Using UPET 0.3.1 and PET-OMat-S, the Young's modulus of 11 crystals of space group Cmmm that contain gallium is calculated one candidate at a time until a value of 62.5 GPa within 3.0 GPa is found.

The table below lists the mean nearest-neighbour distance of each candidate, taken from earlier calculations.

| candidate | mean nearest-neighbour distance (Å) |
|---|---|
| HfMnGa2 | 2.7309 |
| Y2AlGaNi8 | 2.5072 |
| Y2AlGaPt8 | 2.6621 |
| Al2GaNi2Pt | 2.5214 |
| Y2AlGaCo8 | 2.4876 |
| SrAl3Ga | 2.7851 |
| GdGa2Cu | 2.6060 |
| VGaO4 | 1.9048 |
| GdGa2Fe | 2.6083 |
| Y2AlGaPd8 | 2.6398 |
| Mn6AlGa | 2.5549 |

A trend is known from earlier results for crystals of space group Cmmm that contain gallium: a larger mean nearest-neighbour distance mostly goes with a lower Young's modulus. It is applied here to guide the choice.

For GdGa2Cu, the first candidate, a Young's modulus of 111.3 GPa is obtained.

A larger mean nearest-neighbour distance is sought because the last value is too high. The candidate SrAl3Ga (2.7851 Å) is taken and gives 63.4 GPa.

This crystal is therefore the one sought, and the search ends after two runs.